Calculations with LDA in CP2K are used to search 12 crystals of three elements. The target is a minimum direct gap of 0.8 eV, with a tolerance of 0.1 eV. One candidate is calculated at a time. Before these calculations, all structures were relaxed with PBE.

The mean atomic mass requires no new calculation. The table shows it for every candidate.

```
candidate	structure	mean atomic mass (u)
LaGaO3	R-3c	51.33
Ga3InN4	Cm	47.50
Sc3AlN4	R-3m	27.23
AlPO4	P3_121	20.33
PbAs2S4	Pnma	69.33
MgZnO2	R3m	30.42
Si6GeC5	P31m	25.10
MgTiO3	C2/m	24.03
Al4As3P	Cm	45.46
MgGeO3	C2/m	28.99
ScAl5N6	R32	21.99
Al2CS	R3m	24.51
```

The choice is guided by a trend. For crystals of three elements, those with a higher mean atomic mass mostly show a smaller minimum direct gap.

1. We begin with Sc3AlN4. The result is 1.4 eV.
2. This is too high. The next candidate should have a higher mean atomic mass. We take MgZnO2, with a mean atomic mass of 30.42 u. It gives 1.4 eV.
3. The value is too high. A higher mean atomic mass is called for, so Al4As3P comes next (45.46 u). The result is 1.8 eV.
4. This result for Al4As3P runs against the rule of thumb. Other factors besides the mean atomic mass play a part. The search proceeds. To lower the result, LaGaO3, with a higher mean atomic mass of 51.33 u, is calculated next: 3.3 eV.
5. The result for LaGaO3 moved away from the target, against the rule of thumb. The mean atomic mass is not all that counts. The search continues. Since the value exceeds the target, the next candidate should have a higher mean atomic mass. The calculation for PbAs2S4, whose mean atomic mass is 69.33 u, gives 0.8 eV.

The search is complete after five runs. This is the crystal sought.